**Adjusting share of Ge replaced by Si to obtain a given lattice parameter c for ZrAgGe2 (P4/nmm)**

The aim is to find, by calculation with PET-OMAD-S in UPET, the share of Ge replaced by Si for which the lattice parameter c of ZrAgGe2 (P4/nmm) equals 9.3473 Å within 0.0070 Å. Calculations are available at 0, 37.5, 62.5, 75 and 100 % and at no other settings.

We begin at 75 %, where the calculation yields 9.3279 Å.
The value falls short of the target, but one run alone does not reveal which way the setting should change. A second run at 62.5 % gives 9.3456 Å.
Here the result agrees with the target of 9.3473 Å to within the tolerance, and the search closes after two runs.